We are looking among 8 films that contain selenium for one with an ionisation energy of 4.895 eV, give or take 0.050 eV. Candidates are calculated one by one with LAK in VASP 6.6.1. We did not relax the structures in this step. That had already been done with r2SCAN. We already have the band gap of every candidate from earlier calculations. The table sums it up.

```
candidate          crystal structure    film  band gap (eV)
ZrSe2(100)                    Pca2_1  13.3 Å           1.21
CdHgSeS(11-20)                  P3m1   8.5 Å           1.67
MgCd2Te2Se(010)                   Cm   6.7 Å           2.32
ZnHgSeS(11-20)                  P3m1   8.1 Å           1.91
GeSnTeSe(11-20)                  R3m   8.4 Å           0.98
Ge2SnTe2Se(11-20)               P3m1   8.4 Å           0.93
NaInSe2(11-20)                  R-3m   7.9 Å           2.52
MgCdSe2(11-20)                  R-3m   3.9 Å           1.71
```

Within films that contain selenium, the ionisation energy is mostly higher when the band gap is larger, based on earlier results. We lean on that here.

1. We start with ZnHgSeS(11-20). Its ionisation energy is 6.161 eV.
2. Above target, so on to Ge2SnTe2Se(11-20), where the band gap is smaller (0.93 eV). It gives 4.869 eV.

So this is the one, and the search ends here.